The runs below search 8 crystals of space group R-3 for one with a linear thermal expansion coefficient at 300 K of 6.59 ×10⁻⁶/K, within 0.10 ×10⁻⁶/K. Candidates are taken in turn, and each is calculated with PBEsol in Quantum ESPRESSO 7.5.

Earlier calculations give the formation energy of each candidate, and these values are listed in the following table.

| candidate | formation energy (eV/atom) |
|---|---|
| MgSiS3 | −0.914 |
| CdTiO3 | −2.358 |
| MgCdC2O6 | −1.779 |
| ZnSiO3 | −2.264 |
| GaInF6 | −2.585 |
| MgSiO3 | −2.845 |
| ZrCdO3 | −2.510 |
| La2O3 | −3.386 |

For crystals of space group R-3, earlier results show that the formation energy and the linear thermal expansion coefficient at 300 K mostly rise together, with a higher formation energy usually meaning a larger linear thermal expansion coefficient at 300 K. This pattern guided which candidates were tried. The search begins with MgSiS3, and the calculation gives 9.82 ×10⁻⁶/K. Since the value lies above the target, the search moves to a lower formation energy and takes ZnSiO3 (−2.264 eV/atom), which yields 7.50 ×10⁻⁶/K. The last two results, joined by a straight line, point to a formation energy of about −2.794 eV/atom. Since MgSiO3 comes nearest among those left, with −2.845 eV/atom, it is calculated next and gives 6.65 ×10⁻⁶/K. With this the search ended, since this crystal meets the target of 6.59 ×10⁻⁶/K, after three runs in total.